PBE calculations with the unnamed code locate the strain along [100] under uniaxial stress giving AlIn5As6 (Cm) a volume per atom of 28.47 Å³ (tolerance 0.04 Å³). Calculations are available only at -3, -1.5, 0, +1.5 and +3 %.

The run at +1.5 % returns 28.70 Å³. The value is too high. Since stretching a crystal usually gives it more volume, the next setting is −1.5 %, which gives 28.27 Å³. The last two results, joined by a straight line, meet the target near −0.1 %. At 0 %, the closest available setting, the value is 28.48 Å³. This is within tolerance, and the search ends.